# Search for a target Young's modulus among crystals of four elements

We search 13 crystals of four elements for a Young's modulus of 230.8 GPa, allowing a tolerance of 9.0 GPa. Each candidate is treated individually with UPET 0.3.1 at the PET-OMat-S level. Earlier calculations provide the mean nearest-neighbour distance for every candidate, as summarised in the following table.

| candidate | structure | mean nearest-neighbour distance (Å) |
|---|---|---|
| Hf2TiTaSi4 | Pmmm | 2.6226 |
| ZrHfCrN3 | I4mm | 2.1432 |
| VSnN2F2 | Pm | 1.9925 |
| ZnCdHgTe3 | Cc | 2.7451 |
| ZnCdHgSe3 | C222_1 | 2.5995 |
| Si10GeSnC8 | P1 | 1.8667 |
| Ga2InSbAs2 | Cm | 2.5542 |
| Li12WMoN8 | P-4m2 | 1.9759 |
| In2BSb2As | P3m1 | 2.4798 |
| Cd2Hg2SeS3 | Amm2 | 2.5965 |
| ZrTaAlC | P-3m1 | 2.3967 |
| ScTaPd2Ge2 | R3m | 2.5985 |
| MnFe3Ni7Pt5 | P2 | 2.5584 |

Earlier results for crystals of four elements show that those with a larger mean nearest-neighbour distance mostly have a lower Young's modulus. This tendency guides the choice of candidates. Calculation of the Young's modulus of ZnCdHgTe3, the first candidate, gives 41.0 GPa. The value lies below the target. The next candidate, ZrHfCrN3, has a smaller mean nearest-neighbour distance of 2.1432 Å and gives 324.8 GPa. A linear estimate from the two most recent results suggests a mean nearest-neighbour distance of approximately 2.3426 Å. The nearest remaining candidate is ZrTaAlC, with 2.3967 Å, which yields 237.7 GPa. This identifies the crystal sought, and no further candidates need to be examined.